Targeting a given band gap within crystals with the zinc-blende structure

The candidates are 13 crystals with the zinc-blende structure, and the target is a band gap of 1.489 eV, within 0.100 eV. Calculations with TASK in GPAW treat them one at a time. Geometries come from a separate, earlier relaxation with PBE. For all candidates, the mean atomic mass is available beforehand:

| candidate | mean atomic mass (u) |
|---|---|
| SnC | 65.36 |
| HfC | 95.25 |
| AlN | 20.49 |
| AlAs | 50.95 |
| GaAs | 72.32 |
| InN | 64.41 |
| InAs | 94.87 |
| BP | 20.89 |
| TiC | 29.94 |
| BAs | 42.87 |
| GaN | 41.87 |
| HgTe | 164.09 |
| ZnSe | 72.18 |

For crystals with the zinc-blende structure, earlier results link a higher mean atomic mass with a smaller band gap in most cases, which indicates where to look next. First, InAs is calculated, giving a band gap of 0.382 eV. This is too low, so a crystal with a lower mean atomic mass is next: InN, with 64.41 u. It gives 0.158 eV. Contrary to the rule of thumb, InN takes the value further from the target, which shows that the mean atomic mass alone does not decide it. The search goes on. Since the result falls short of the target, the next choice is BP, whose mean atomic mass of 20.89 u is lower. It yields 1.504 eV. This crystal is the one sought, which ends the search after three runs.